Finding the biaxial strain in the (0001) plane that gives Zn2GeSnO6 (R3) a wanted mean nearest-neighbour distance

The task: find the biaxial strain in the (0001) plane at which Zn2GeSnO6 (R3) has a mean nearest-neighbour distance of 1.9505 Å, to within 0.0010 Å. Each run is a rigid-ion Morse calculation in LAMMPS 22 Jul 2025. The choice is limited to 0, +1, +2 and +3 %, the only settings at which runs can be made.

At 0 %, the first result is 1.9351 Å. So far the result is too low. We know that stretching a crystal usually moves its atoms apart, so we move to +1 % and get 1.9425 Å.

Draw a straight line through the last two results: it hits the target near +2.1 %. The nearest setting we can use is +2 %, and it gives 1.9503 Å. This meets the target within the tolerance, and the search ends.